### The hunt through crystals of space group Amm2 for a given bulk modulus

The goal is a crystal with a bulk modulus of 54.57 GPa, within 1.00 GPa, from a pool of 12 crystals of space group Amm2. Calculations with LDA, run in CP2K, check the candidates one by one.

From earlier calculations, the formation energy of each candidate is already known:

```
candidate    formation energy (eV/atom)
Si5Pb3                             0.30
In4As3P                           -0.21
Cd4Te3Se                          -0.40
In2IBr                            -0.81
Ca2AlSb                           -0.67
Al2In2As3P                        -0.36
Al4AsP3                           -0.60
Ca2SnSb                           -0.79
Al2In2Sb3As                       -0.17
Al4SbAs3                          -0.39
Ca2InSb                           -0.78
Si5Ge3                             0.01
```

Within crystals of space group Amm2, earlier results link a higher formation energy to a higher bulk modulus in most cases. That link steers the choice.

1. The search starts with Cd4Te3Se, whose bulk modulus turns out to be 47.43 GPa.
2. The result is too low. Aiming higher, we pick a candidate with a higher formation energy, namely Al2In2Sb3As with -0.17 eV/atom, and obtain 53.93 GPa.

That is close enough to the target to end the search, after two runs, with this crystal.